At which biaxial strain in the (010) plane does the mean nearest-neighbour distance of CdNiPt2 (C2/m) come to 2.708 Å, within 0.001 Å? Calculations with PBE in SIESTA are used to answer this. Runs can be performed at -0.5, 0, +0.5 and +1 %, and at no other setting.

The first run, at 0 %, gives 2.703 Å.
It is known that stretching a crystal usually moves its atoms apart. As the value was too low, the search moved to +1 %, and the result was 2.715 Å.
From a straight line through the two latest runs, the target lies at about +0.42 %. The nearest setting available is +0.5 %. It gives 2.708 Å.
The result agrees with the target of 2.708 Å within the tolerance, so no further runs were made.